The task is to determine the pressure that brings the mean nearest-neighbour distance of MoSi2 (I4/mmm) to 2.5988 Å ± 0.0008 Å, by calculations with PBE in CP2K. Runs can be performed at 0, 1.5, 3, 4.5 and 6 GPa and at no other settings.

Starting at 0 GPa, the calculation returns 2.6031 Å.

So far the result is too high. It is known that pressure usually brings the atoms closer together. The search therefore moves to 3 GPa, which gives 2.5944 Å.

By a linear estimate from the two most recent runs, the target lies at about 1.5 GPa. At 1.5 GPa, the nearest available setting, the result is 2.5987 Å.

This is within the tolerance, and the search ends.

Below, the same runs appear in tabular form, earliest first.

```
pressure (GPa)	mean nearest-neighbour distance (Å)
0	2.6031
3	2.5944
1.5	2.5987
```